We want to find the biaxial strain in the (001) plane at which SnO2 (C2) has a strain normal to the plane of 2.2 %, give or take 0.2 %. To find it, we run PBEsol in VASP 6.6.1. The set of possible runs is limited to -2, -1, +1 and +2 %.

The first run, at +2 %, gives −2.2 %.

The value so far is too low. We know that a crystal that is stretched in a plane usually gets thinner across it, so the next setting should lie on the side that corrects this. That points to −1 %, which gives 1.1 %.

Using a straight line through the two latest runs, we'd expect the target at about −2.0 %. We run the nearest setting, −2 %, and get 2.1 %.

This result is within the tolerance, which ends the search.